### Finding a target electron affinity among films with (11-20) faces

Among 13 films with (11-20) faces, we look for an electron affinity of 4.59 eV, within 0.08 eV. Calculations with PBEsol in GPAW test the candidates one after another. Earlier calculations give the band gap of each candidate. The table lists them.

```
candidate          crystal structure             film  band gap (eV)
CaZn2Sb2(11-20)                P-3m1            8.8 Å           0.72
Sc2TeSeO(11-20)                  R3m            5.5 Å           1.33
AsP(11-20)                       R3m            5.4 Å           0.25
AlN(11-20)                  wurtzite            6.2 Å           2.84
Si4Ge2SnC3(11-20)               P3m1            3.5 Å           0.77
Al2CO(11-20)                   P-6m2            8.6 Å           2.24
AlAs(11-20)                 wurtzite           12.0 Å           1.50
GaAlAs2(11-20)                   R3m            6.0 Å           0.21
InAuTe2(11-20)                   R3m            9.1 Å           0.75
Hg2TeSe(11-20)                   R3m           11.2 Å           0.35
MgCdTeS(11-20)                   R3m            4.3 Å           2.54
SiGe3(11-20)                     R3m  6.0 Å, H-capped           1.37
CaSb2O6(11-20)                 P-31m            5.3 Å           1.87
```

We can use a trend here. Earlier results for films with (11-20) faces show that the electron affinity is mostly smaller where the band gap is larger. This points to the next candidate. Candidate one is AsP(11-20). Its calculated electron affinity is 4.75 eV. That is too high. So a crystal with a larger band gap comes next: Hg2TeSe(11-20), whose band gap is 0.35 eV. It gives 4.63 eV. That is close enough to 4.59 eV. The search ends after two runs.